This section determines which biaxial strain in the (0001) plane brings the refractive index of PtSnS4 (P3m1) to 3.366 within 0.009, using PBE+D3(BJ) in the unnamed plane-wave code. Calculations are available only at -0.8, 0, +0.8 and +1.6 %.

At 0 %, the starting point, the value is 3.299. This is too low, and a single run does not show which direction raises it, so a second run is made at +0.8 %. It gives 3.338.

A straight line through the previous two results crosses the target at about +1.37 %. Taking the nearest available setting, +1.6 %, yields 3.383. No available setting meets the tolerance. The results for +0.8 % and +1.6 %, which are neighbours, bracket the target of 3.366 without reaching it. Of the two, +1.6 % comes closest at 3.383. Linear interpolation places the target at about +1.30 %.